Screening crystals of space group Pm-3m that contain carbon for a target shear modulus

Using PBEsol in VASP, we look for a crystal with a shear modulus of 67.9 GPa, within 6.0 GPa, among 9 crystals of space group Pm-3m that contain carbon. The candidates are calculated one by one.

From earlier calculations we already know the formation energy of every candidate. Here they are:

| candidate | formation energy (eV/atom) |
|---|---|
| V4C3N | −0.7026 |
| La3AlC | −0.1699 |
| ZnCo3C | −0.0737 |
| ZrHf3C4 | −1.0056 |
| ZrTa3C4 | −0.7429 |
| ZnFe3C | −0.0432 |
| Ti4C3N | −1.2117 |
| Mn3InC | −0.0473 |
| Y3TlC | −0.5616 |

To choose the next candidate, we use a trend seen in earlier results for crystals of space group Pm-3m that contain carbon: those with a higher formation energy mostly have a lower shear modulus.

Our first run is for ZrHf3C4, which gives 187.2 GPa.

That is too high, so the next candidate should have a higher formation energy: La3AlC, with −0.1699 eV/atom. It gives 34.7 GPa.

Too low. Next is Y3TlC, whose formation energy is lower, at −0.5616 eV/atom. Its result is 67.6 GPa.

Y3TlC meets the target with 67.6 GPa, after three runs.